# Adjustment of biaxial strain in the (0001) plane to reach a prescribed mean nearest-neighbour distance for Ti4CrN3 (P6_3/mmc)

Sought is the biaxial strain in the (0001) plane at which Ti4CrN3 (P6_3/mmc) has a mean nearest-neighbour distance of 2.153 Å, within 0.001 Å. Calculations with PBEsol in VASP are used. The settings available for runs are limited to -1, -0.5, 0, +0.5 and +1 %.

The first run, at 0 %, gives 2.157 Å. It is known that stretching a crystal usually moves its atoms apart. With the current value too high, -0.5 % was therefore chosen next, and 2.153 Å was obtained. With this, 2.153 Å is matched within the tolerance after two runs, and the search is closed.